**Finding the share of Ge replaced by Si that gives Ba2MgInGe2 (Pmm2) the wanted volume per atom**

In this exercise, the share of Ge replaced by Si is varied until the volume per atom of Ba2MgInGe2 (Pmm2) lies within 0.040 Å³ of 29.770 Å³. The volume per atom is calculated with PBEsol in the unnamed plane-wave code. For this exercise, the available settings are limited to 0, 25, 50, 75 and 100 %.

The search begins at 100 %, which gives 29.578 Å³. Since the starting setting was an extreme one and its result came out too low, the search can only move in one direction. Trying 50 % gives 29.927 Å³.

From a linear estimate based on the last two runs, the target lies near 72 %. The closest setting we can use is 75 %, giving 29.776 Å³. That is close enough to 29.770 Å³ to lie within the tolerance, so the search stops after three runs.